Among 14 crystals of space group P3m1, we look for one whose effective electron mass comes to 0.683 mₑ within 0.009 mₑ, calculating the effective electron mass with mBJ in VASP 6.6.1 for one candidate after another. All structures had first been relaxed with PBE, and the present calculations were carried out on these relaxed structures. Previous calculations have already established the minimum direct gap of the candidates, and these values are listed here.

| candidate | minimum direct gap (eV) |
|---|---|
| AlGaBN3 | 4.08 |
| ZnCdTe2 | 1.81 |
| GaInBN3 | 1.56 |
| Mg2HgAsP | 0.44 |
| Zn6Hg2SeS7 | 1.96 |
| AlGa2P2N | 0.68 |
| Al3SbAs2 | 1.31 |
| Zn2TeSe | 1.71 |
| MgBeO2 | 5.93 |
| Al7GaN8 | 4.38 |
| Mg2Zn4Se5S | 2.90 |
| AlGa2AsP2 | 2.25 |
| YAlN2 | 3.56 |
| ZnIn6SiN8 | 0.69 |

Previous calculations on crystals of space group P3m1 indicate that the effective electron mass is mostly larger where the minimum direct gap is larger. This relation, limited to crystals of space group P3m1, is used to choose the next candidate.

Taking GaInBN3 as the first candidate, we obtain an effective electron mass of 0.249 mₑ.

Being too low, this points towards a larger minimum direct gap. The candidate MgBeO2, with a minimum direct gap of 5.93 eV, gives 0.677 mₑ.

With this value inside the tolerance, the crystal in question has been found.